We want the thickness of a film with (100) faces at which IrW (Pmma) has a density of states near the Fermi level of 0.80 states/eV per atom, within 0.01 states/eV per atom. To find it, runs are made with LDA in SIESTA 5.4.2. All structures had first been relaxed with r2SCAN, and the calculations were then done on them. Calculations can be run only at the following settings: 6.7, 8.9, 11.1 and 13.3 Å.

Starting at 6.7 Å, we obtain 0.96 states/eV per atom. With the first setting already at the limit of the range and its result too high, every remaining candidate lies on one side. Next in line is 8.9 Å, with a result of 0.80 states/eV per atom. The value lies inside the tolerance, so the search finishes with two runs.